At which thickness of a film with (11-20) faces does LiGaTe2 (R3m) attain an electron affinity of 4.761 eV, within a tolerance of 0.020 eV? Calculations with r2SCAN in the unnamed plane-wave code are used to answer this. All calculations were performed on structures that had been relaxed beforehand with PBE. The set of admissible settings is restricted to 6.6, 11, 15.4 and 19.8 Å.

Starting at 6.6 Å, the value obtained is 4.309 eV.

With the first run placed at the limit of the range and its value below the target, the choice of direction is fixed. The workflow proceeds to 11 Å, for which the result is 4.485 eV.

Moving in the same direction as before, the next run is made at 19.8 Å. It gives 4.752 eV.

The deviation from 4.761 eV is within the tolerance. The search is therefore complete after three runs.